### Searching over the share of As replaced by P for a chosen mean nearest-neighbour distance of Al2SbAs (R3m)

The question is at which share of As replaced by P the mean nearest-neighbour distance of Al2SbAs (R3m) reaches 2.5424 Å, within 0.0040 Å. I answered it with calculations using PET-OMat-S in UPET 0.3.1. The available runs are at 0, 33.3, 66.7 and 100 %, and computing at any other setting was not possible.

I began at 66.7 % and got 2.4828 Å. The result falls short, but one point can't tell which way to move. At 33.3 %, the second run gives 2.5004 Å.

Since the change was in the right direction but too small, 0 % comes next, with 2.5414 Å. Close enough: the result is within tolerance, and three runs were needed in total.